Using PBE in VASP 6.6.1, we searched for the biaxial strain in the (0001) plane at which NbP (WC type) has a density of states near the Fermi level of 0.22 states/eV per atom, within 0.01 states/eV per atom. Only -1.5, -0.75, 0, +0.75 and +1.5 % are available as settings for the runs.

A first calculation at 0 % yields 0.27 states/eV per atom.
Since the result is too high, we tried +1.5 % to see the trend. It gives 0.31 states/eV per atom.
A straight line through the last two runs points to about -1.88 %. The run at -1.5 %, the nearest setting, gives 0.22 states/eV per atom.
This is within the tolerance, and the search ends.